**Which of the crystals of four elements reaches a chosen formation energy**

This section searches 9 crystals of four elements for a formation energy of -0.8406 eV/atom, with a tolerance of 0.0900 eV/atom. We compute the formation energy of one candidate after another with PBEsol in Quantum ESPRESSO.

The table below lists the mean nearest-neighbour distance for every candidate, taken from earlier calculations.

| candidate | mean nearest-neighbour distance (Å) |
|---|---|
| Ca2TiMoO6 (P4/mmm) | 2.068 |
| ZrHf4TiN4 (Pm) | 2.211 |
| In2CuSnO6 (P-6m2) | 2.009 |
| LaIr3SiGe (P6_3/mmc) | 2.602 |
| Ba2SiGeO6 (P2_1) | 1.861 |
| Ba2LaPO6 (Fm-3m) | 2.039 |
| Sc2AlInN4 (P2/m) | 2.176 |
| Pb6Te3Se2S (C2/m) | 3.050 |
| CdCu2GeS4 (Ama2) | 2.285 |

Among crystals of four elements, a larger mean nearest-neighbour distance mostly goes with a higher formation energy, as earlier results show. The search uses this relation to choose its candidates.

We take Ca2TiMoO6 first and obtain a formation energy of -2.8201 eV/atom.

This result is too low, so we turn to a crystal with a larger mean nearest-neighbour distance: LaIr3SiGe, whose mean nearest-neighbour distance is 2.602 Å. It gives -0.8034 eV/atom.

With this crystal the search reaches its goal. It takes two runs in all.